We want to find the share of Se replaced by S at which Zn2AlAgSe4 (I-42m) has a lattice parameter a of 5.557 Å, give or take 0.010 Å. The runs use PET-MAD-S 1.6 in UPET 0.3.1. Keep in mind that calculations can be run only at 0, 25, 50, 75 and 100 %, so the answer has to be one of these settings.

A first run at 50 % yields 5.682 Å. The result lies above the target, but a single run says nothing about the direction. A second run at 100 % gives 5.553 Å. Since this is within the tolerance, we stop here. An interpolation between the runs suggests that exactly 5.557 Å lies at about 98.4 %.